This search looks for the strain along [110] under uniaxial stress that gives Al2RhRu (P4/mmm) a density of 7.882 g/cm³, within 0.008 g/cm³. All runs use MACE-MPA-0 in MACE. Only a fixed set of settings is available for runs, namely -2, -1, 0, +1 and +2 %.

Our first run is at 0 %, with a result of 7.902 g/cm³. Running +2 % next gives 7.815 g/cm³. The choice of side comes from the fact that stretching a crystal usually lowers its density, and the value before it was too high. The target lies between the results at 0 % and +2 %, so we try +1 %, which lies between them. It gives 7.860 g/cm³. The search ends without a match. The target of 7.882 g/cm³ lies between the results for 0 % and +1 %, which are neighbouring settings, but neither result is within the tolerance. The closest is 0 % with 7.902 g/cm³. A straight line between the two results would reach the target at about +0.5 %.